Among 12 crystals of three elements, one with a volume per atom of 22.242 Å³, within 1.000 Å³, was to be found. Candidates were calculated one at a time with PBE in the unnamed plane-wave code.

The following table lists the mean atomic mass of each candidate, as already known:

| candidate | structure | mean atomic mass (u) |
|---|---|---|
| Cd4SeS3 | P4/mmm | 78.1 |
| Al3BN2 | P4_2/mnm | 20.0 |
| KMgPd3 | P4/mmm | 76.5 |
| MgTl2O2 | I4/mmm | 93.0 |
| Zn2GeN3 | P-3m1 | 40.9 |
| KSiSe3 | I4/mcm | 60.8 |
| CrCdB3 | cubic perovskite | 39.4 |
| Mg5NiS6 | P-31m | 31.0 |
| Cd2TeI2 | P4/mmm | 121.2 |
| HfSi2O6 | C222 | 36.7 |
| Rb3NaH | Pm-3m | 56.1 |
| HfSi3O2 | C2/m | 49.1 |

In the search, use was made of earlier results for crystals of three elements, which show that a larger volume per atom is mostly found together with a higher mean atomic mass. First, Cd2TeI2 was calculated, with a result of 42.397 Å³. Too high a result was obtained, and the next candidate, KMgPd3, was picked for its lower mean atomic mass of 76.5 u. Its result is 22.776 Å³. The tolerance is met, so this is the crystal that was being looked for.